At which biaxial strain in the (0001) plane does the mean nearest-neighbour distance of YGe2SbTe5 (P3m1) reach 2.995 Å, within 0.002 Å? Calculations with rev-vdW-DF2 in VASP answer this. Calculations are available only at the following settings: -1.5, -0.75, 0, +0.75 and +1.5 %.

At 0 %, the result is 2.979 Å. The value so far is too low. Since stretching a crystal usually moves its atoms apart, the next run moves to +0.75 %, which gives 2.988 Å. The last two runs, joined by a straight line, point to about +1.33 %. The run at +1.5 %, the nearest setting, gives 2.996 Å. Here the result meets the tolerance, and the search ends.